We look for the share of Te replaced by Se at which IrTe2 (C2/m) has a lattice parameter a of 18.7594 Å. A deviation of up to 0.0400 Å is accepted. The calculations use r2SCAN in VASP 6.6.1. Runs can be carried out at 0, 16.7, 50, 83.3 and 100 % and at no other settings.

We begin with a run at 0 %. This gives 20.0597 Å. With the starting setting at the edge of what is available and its result above the target, the search can only proceed in one direction. It moves to 50 %, where the calculation returns 19.3909 Å. Drawing a straight line through the last two results gives about 97 % for the target. The nearest setting available is 100 %. It yields 18.6366 Å. One result is above the target and one below, at 50 % and 100 %. The next run uses 83.3 %, a setting between them. The result is 18.8416 Å. Settings 83.3 % and 100 % sit next to each other in the range. Their results bracket the target of 18.7594 Å. Yet both are outside the tolerance. We report 83.3 % as the closest, with 18.8416 Å. A linear estimate between them gives about 90 %.